To identify which of 12 films that contain oxygen had an ionisation energy of 5.18 eV within 0.10 eV, the candidates were calculated individually with HSE06 in the unnamed code. The crystal structures had been relaxed beforehand with r2SCAN.

Earlier calculations had already provided the band gap for each candidate, as shown below.

| candidate | crystal structure | film | band gap (eV) |
|---|---|---|---|
| Ba3IrO6(010) | C2/m | 6.0 Å | 1.994 |
| LiNbO2(11-20) | P6_3/mmc | 7.2 Å | 1.007 |
| ScGaCu2O4(11-20) | P-3m1 | 7.7 Å | 2.315 |
| Mg4NiO5(100) | C2/m | 8.6 Å | 0.328 |
| CuPbAsO4(010) | P-1 | 11.4 Å | 3.322 |
| ZrTiO4(100) | Pmma | 7.8 Å | 3.994 |
| BaSrCa2Sb2O(100) | I4mm | 9.6 Å | 0.670 |
| Th2CeO6(001) | Immm | 17.5 Å | 3.260 |
| La3LuO6(010) | Cm | 3.8 Å | 3.851 |
| Li2VO2F(110) | C2/m | 7.9 Å | 1.839 |
| NaCoO2(11-20) | R-3m | 8.7 Å | 2.546 |
| Nb2Cu3O8(010) | P-1 | 14.4 Å | 0.541 |

The choice of candidates was guided by earlier results for films that contain oxygen, in which the ionisation energy was mostly higher where the band gap was larger. LiNbO2(11-20) was calculated first, and its ionisation energy was found to be 3.27 eV. Being too low, the result led to the choice of ScGaCu2O4(11-20), a crystal with a larger band gap of 2.315 eV, which yielded 4.94 eV. By a linear estimate from the two latest results, the target corresponds to a band gap of about 2.503 eV. The closest remaining candidate, NaCoO2(11-20) at 2.546 eV, yielded 4.92 eV. Contrary to the rule of thumb, the calculation for NaCoO2(11-20) led away from the target. The band gap was therefore not a complete guide. Being too low, the result led to the choice of Th2CeO6(001), a crystal with a larger band gap of 3.260 eV, which yielded 5.24 eV. The value agreed with the target of 5.18 eV, so this crystal was taken as the one sought.